Finding the biaxial strain in the (11-20) plane that gives YGa2 (P6/mmm) a target Fermi velocity

Runs with PBEsol in the unnamed plane-wave code are used to find the biaxial strain in the (11-20) plane at which the Fermi velocity of YGa2 (P6/mmm) equals 6.253 ×10⁵ m/s within 0.010 ×10⁵ m/s. Calculations are available only at the following settings: -2.25, -1.5, -0.75 and 0 %.

Starting at −2.25 %, the run gives 6.119 ×10⁵ m/s. The opening run took the outermost setting and fell short of the target. This leaves a single direction open. Moving to −0.75 % gives 6.337 ×10⁵ m/s. Drawing a straight line through the last two results puts the target near −1.33 %. At the nearest setting, −1.5 %, the result is 6.249 ×10⁵ m/s. With this value inside the tolerance, no further runs are needed.